This section determines the biaxial strain in the (001) plane at which the minimum direct gap of Mg2ZnCdS4 (I-42m) reaches 2.290 eV, within 0.002 eV, using PBE calculations in VASP. Runs can be carried out at -2.4, -1.2, 0, +1.2 and +2.4 %, and at no other setting.

The opening run is made at +2.4 % and gives 2.142 eV. The value from the first run, made at the end of the available range, is too low. The search accordingly moves to the settings that remain on one side, beginning with 0 %, which gives 2.283 eV. Because the previous step fell short, the setting is advanced to -1.2 %. The result is 2.294 eV. No available setting meets the target within the tolerance. The target of 2.290 eV lies between the results for the neighbouring settings -1.2 % and 0 %, but neither result is close enough. The nearest is -1.2 %, with 2.294 eV, and a linear interpolation between the two reaches the target at about -0.8 %.